# Setting the share of Ag replaced by Cu to match a wanted Debye temperature for Ag (fcc)

We want to find the share of Ag replaced by Cu at which Ag (fcc) has a Debye temperature of 313.2 K, give or take 4.0 K. The runs use EAM in LAMMPS 22 Jul 2025. You can choose from 0, 25, 62.5, 75 and 100 %. Other settings cannot be run.

Running at 25 % first, we obtain 252.4 K. This is too low. To find out which way the value moves, we make a second run at 62.5 % and get 314.2 K. That is close enough to 313.2 K, and the search ends after two runs. Interpolated between runs, the setting for exactly 313.2 K comes to about 61.9 %.